# Screening crystals that contain silver for a given minimum direct gap

Among 12 crystals that contain silver, I searched for one whose minimum direct gap equals 2.0 eV to within 0.1 eV, using WC calculations in SIESTA, one candidate at a time. For reference, the candidates and their formation energy, known from earlier calculations, are:

| candidate | formation energy (eV/atom) |
|---|---|
| NaAgCl2 (R3m) | −1.1417 |
| Al2AgAsSe2 (I-4m2) | −0.5179 |
| Li2AgF3 (P6_3/mcm) | −2.3077 |
| YAgO2 (P6_3/mmc) | −2.4524 |
| NaNb2AgO6 (R3) | −2.2816 |
| Ag5Cl4F (I4/mmm) | −0.5991 |
| Sc2AgAsSe2 (I-4m2) | −0.9214 |
| BaAg2O2 (I4_1/amd) | −1.2395 |
| BaAg2Se2 (I4/mmm) | −0.9612 |
| NaAgO (I4/mmm) | −0.8422 |
| LaAgO2 (P6_3/mmc) | −2.3000 |
| Li2AgF3 (P-3m1) | −2.3736 |

I picked the next candidate using a trend seen in earlier results for crystals that contain silver, where those with a higher formation energy mostly have a smaller minimum direct gap.

1. The minimum direct gap of BaAg2O2, the first candidate, is 1.7 eV.
2. The value is below the target. Moving to a lower formation energy, I calculated NaNb2AgO6, whose formation energy is −2.2816 eV/atom, and found 1.8 eV.
3. Because this is too low, I picked YAgO2 next, with a lower formation energy (−2.4524 eV/atom). The calculation yields 2.7 eV.
4. A straight line through the last two results puts the target at a formation energy of about −2.3196 eV/atom. Of the remaining candidates, Li2AgF3 (P6_3/mcm) comes nearest (−2.3077 eV/atom), and it gives 1.9 eV.

This crystal is therefore the one I was looking for.